Among 10 crystals of space group P6_3mc, the task is to find a crystal whose maximum zone-centre phonon frequency without LO shift is 364.3 cm⁻¹ to within 10.0 cm⁻¹. The maximum zone-centre phonon frequency without LO shift is calculated with GFN1-xTB, in tblite, candidate by candidate. For each candidate, the mean nearest-neighbour distance from earlier calculations is as follows.

\begin{tabular}{lr}
\hline
candidate & mean nearest-neighbour distance (Å) \\
\hline
In3AsP2 & 2.590 \\
SiSn & 2.613 \\
Al3As2P & 2.394 \\
In3As2P & 2.603 \\
WSeS & 2.454 \\
Ge3C & 2.173 \\
GeC & 2.004 \\
SiSn3 & 2.650 \\
TiC & 2.015 \\
SiGe3 & 2.479 \\
\hline
\end{tabular}

Earlier results suggest that, within crystals of space group P6_3mc, the maximum zone-centre phonon frequency without LO shift is mostly lower where the mean nearest-neighbour distance is larger. This informs the next choice.

The search starts with TiC, which gives 785.5 cm⁻¹. The last result is too high, so a crystal with a larger mean nearest-neighbour distance comes next: SiSn3, at 2.650 Å. It gives 346.6 cm⁻¹. Drawing a straight line through the last two points gives a mean nearest-neighbour distance of roughly 2.624 Å. Nearest among the rest is SiSn (2.613 Å), yielding 362.3 cm⁻¹. The search ends with this crystal, which meets the target after three runs.